We search 9 crystals of space group C2/m that contain nitrogen for an effective electron mass of 0.8 mₑ, within 0.1 mₑ. Candidates are calculated one by one with PBE in GPAW. Earlier calculations give the band gap of each candidate:

| candidate | band gap (eV) |
|---|---|
| Sr2TaInN4 | 0.5 |
| SiGe4SnN8 | 1.2 |
| HfSiGe4N8 | 0.9 |
| SiGe4PbN8 | 0.4 |
| Sc2Al2InN5 | 1.2 |
| Sc3AlIn2N6 | 1.6 |
| AlAuC2N4 | 2.1 |
| ZrSi3Ge2N8 | 1.2 |
| YSc4Al2N7 | 0.4 |

Earlier results on crystals of space group C2/m that contain nitrogen show band gap and effective electron mass rising together in most cases. So a larger band gap points to a larger effective electron mass. We start with Sc3AlIn2N6, which gives 0.6 mₑ. The value is too low. Next comes AlAuC2N4, whose band gap is larger, at 2.1 eV. It gives 0.7 mₑ. This is the crystal we looked for.